Which of 10 crystals of space group Amm2 that contain arsenic had a density of 3.795 g/cm³, within 0.100 g/cm³? To find out, we calculated the density of one candidate at a time, using PBE in Quantum ESPRESSO 7.5.

For every candidate, the mean atomic mass was known in advance. It is given in the table below.

| candidate | mean atomic mass (u) |
|---|---|
| Al3GaSbAs2P | 56.7 |
| K4Li2AsP | 34.5 |
| Ga4SbAs2P | 72.7 |
| Ga3InAsP3 | 61.5 |
| Al4SbAs3 | 56.8 |
| Mn3Fe2RuAs3 | 66.9 |
| Ga3InAsN3 | 55.1 |
| Ga3InSb2As2 | 89.7 |
| Al4AsN3 | 28.1 |
| In4As3P | 89.4 |

Among crystals of space group Amm2 that contain arsenic, a higher mean atomic mass had mostly gone together with a higher density in earlier results. This pattern helped us decide which candidate to try.

We started with K4Li2AsP. Its density was 1.923 g/cm³.

Too low. We moved to a crystal with a higher mean atomic mass and chose Al3GaSbAs2P, at 56.7 u. Its result was 3.864 g/cm³.

Its result fell within the tolerance of the target, and we ended the search after two runs.